The aim is to find, among 11 crystals of space group I4/mcm, a crystal whose density is within 0.30 g/cm³ of 4.47 g/cm³. Each candidate is calculated in turn with PET-OMAD-S in UPET 0.3.1. The table gives the known mean atomic mass of each candidate.

```
candidate	mean atomic mass (u)
SrBe2N2	26.73
Ni2B	42.73
TlSe	141.68
ZnPbTe2	131.94
Sr5Ge3H	73.00
Hf2Ga	142.23
BaBe2N2	36.67
In5Bi3	150.13
In2Cu	97.73
CaBe2N2	17.22
Hf2Ge	143.20
```

The choice uses the trend found earlier for crystals of space group I4/mcm: a higher mean atomic mass mostly comes with a higher density. We start with TlSe, whose density comes out as 8.56 g/cm³. This is too high, so a crystal with a lower mean atomic mass follows: In2Cu (97.73 u), which gives 8.45 g/cm³. Too high. The next candidate has a lower mean atomic mass: BaBe2N2, at 36.67 u, gives 4.60 g/cm³. The target is met by BaBe2N2, at 4.60 g/cm³, after three runs.